GaIn3Te3Se (Cm): the strain along [010] under uniaxial stress is sought at which the uniaxial stress equals 0.7 GPa within 0.1 GPa. Runs use PET-OMAD-S in UPET. The available settings are limited to -1.5, -0.75, +0.75 and +1.5 %.

First run, at +0.75 %: 0.3 GPa. More stretching needs more tensile stress. With the value too low, the next run uses +1.5 % and gives 0.7 GPa. The target is 0.7 GPa, and this result is within tolerance. The search ends after two runs.